## Finding the biaxial strain in the (100) plane that gives SrTaNb2O6 (Amm2) a chosen density

The task is to find the biaxial strain in the (100) plane that brings the density of SrTaNb2O6 (Amm2) to 7.379 g/cm³, within 0.010 g/cm³. Each run is an r2SCAN calculation in the unnamed code. Only the settings -3, -2, -1 and 0 % are open to us.

First run: at 0 %, the result is 7.173 g/cm³.

At this point the value is too low. A known fact helps here: stretching a crystal usually lowers its density. It points the search toward -1 %. The value for -1 % is 7.280 g/cm³.

The last two runs define a straight line. That line hits the target at roughly -1.9 %. The run at -2 %, the nearest setting, gives 7.379 g/cm³.

The result is close enough to 7.379 g/cm³. The search is complete after three runs.

For reference, the next table gathers all of these runs in the order in which they were done.

| strain (%) | density (g/cm³) |
|---|---|
| 0 | 7.173 |
| -1 | 7.280 |
| -2 | 7.379 |